### BiSb3Te2Se4 (single layer): share of Se replaced by S needed for a given band gap

Looking for the share of Se replaced by S that gives BiSb3Te2Se4 (single layer) a band gap of 0.78 eV (within 0.01 eV). Using PBEsol in VASP 6.6.1. Before these runs, all structures were relaxed with PBE. Settings are limited to 0, 25, 50, 75 and 100 %. Other values cannot be run.

Run 1, at 75 %, gives 1.00 eV. Too high. Probe at 100 % to find the direction. It gives 1.03 eV. Last step made it worse. Reversed to 50 %. Value: 0.89 eV. By a straight line through the last two points, the target lies at about 11 %. The run at 0 %, the closest setting available, gives 0.76 eV. Bracketed between 0 % and 50 %. At 25 %: 0.78 eV. This is within the tolerance of the target. The search ends.